# Biaxial strain in the (110) plane required for a given minimum optical phonon frequency of AlP (zinc blende)

Calculations with GFN1-xTB in tblite 0.8.0 were used to establish at which biaxial strain in the (110) plane the minimum optical phonon frequency of AlP (zinc blende) comes to 336 cm⁻¹, with a tolerance of 2 cm⁻¹. Of all conceivable settings, runs are possible only at -2.4, -1.2, +1.2 and +2.4 %.

The search was started at +1.2 %, where a value of 352 cm⁻¹ was obtained. As the result lies above the target and the trend is not yet known, a second point was calculated at -1.2 %, with the result 374 cm⁻¹. A straight line through the last two runs reaches the target at about +2.9 %. The nearest available setting, +2.4 %, gave 336 cm⁻¹. This lies within the tolerance, and the search was completed.